Which of 11 crystals that contain lead has a minimum direct gap of 2.3 eV, within 0.1 eV? The minimum direct gap is calculated for one candidate at a time with WC in FLEUR MaX-R8.1. The calculations use structures relaxed earlier with PBE.

The mean atomic mass of each candidate is already known:

```
candidate         structure  mean atomic mass (u)
ZrTiPb2O6              I4/m                  64.9
PbZrO3                 Amm2                  69.3
Pb2SbCl                P3m1                 142.9
CaPbF4               P4/mmm                  53.9
CdPbTe2                P3m1                 143.7
ZrHfPb2O6            P4/mmm                  78.0
RbPb2PBr2             P-6m2                 115.1
PbS               rock salt                 119.6
SiPbC2                 P3m1                  64.8
Pb2SbI                 P3m1                 165.8
SiPbO3     cubic perovskite                  56.7
```

Earlier results for crystals that contain lead show that those with a higher mean atomic mass mostly have a smaller minimum direct gap, which guides the choice of candidates.

The first calculation, of PbS, yields 0.4 eV. Too low, so the search turns to a lower mean atomic mass, choosing ZrTiPb2O6 (64.9 u), which gives 2.3 eV. The search ends here, as this crystal fulfils the requirement.